# Finding a crystal with a target Debye temperature among crystals that contain scandium

We look for a crystal among 10 crystals that contain scandium with a Debye temperature of 307.8 K, to within 10.0 K. Each candidate is calculated separately, using PET-OMAD-S in UPET.

The table below lists the mean nearest-neighbour distance of every candidate, as known from earlier calculations.

<table>
<tr><th>candidate</th><th>mean nearest-neighbour distance (Å)</th></tr>
<tr><td>LuSc3Au4Sn4 (P-43m)</td><td>2.7837</td></tr>
<tr><td>ScAlCu2 (Heusler)</td><td>2.6530</td></tr>
<tr><td>ScSbS2 (C2/c)</td><td>2.5550</td></tr>
<tr><td>YSc2In2N5 (R3m)</td><td>2.2890</td></tr>
<tr><td>ScIr (CsCl type)</td><td>2.7612</td></tr>
<tr><td>MgScSe2I (I-4m2)</td><td>2.6476</td></tr>
<tr><td>ScCuTe2 (R-3m)</td><td>2.8232</td></tr>
<tr><td>ScAl3Ir4 (Im-3m)</td><td>2.6315</td></tr>
<tr><td>ScAl6Cu6 (Immm)</td><td>2.5434</td></tr>
<tr><td>YScN2 (I4_1/amd)</td><td>2.2693</td></tr>
</table>

Among crystals that contain scandium, a larger mean nearest-neighbour distance has mostly gone with a lower Debye temperature in earlier results, and the search uses this to choose the next candidate. We start with ScAl3Ir4, which gives 404.5 K. That is too high, so the next candidate has a larger mean nearest-neighbour distance: ScIr, with 2.7612 Å. It gives 302.8 K. This is the crystal the search was looking for.